The aim is to establish the biaxial strain in the (001) plane for which the in-plane stress of ZrHfTi2O8 (C222) lies within 0.3 GPa of 3.0 GPa. To this end, runs at several settings were made with PBEsol+U in the unnamed code. Calculations can be performed only at the following settings: -1.5, -0.75, +0.75 and +1.5 %.

The first run, at -0.75 %, gives -1.5 GPa. The next run uses +1.5 % and gives 2.9 GPa. This setting was chosen because the value so far was too low, and more stretching needs more tensile stress. The result is thus close enough to the target, and the search is complete after two runs.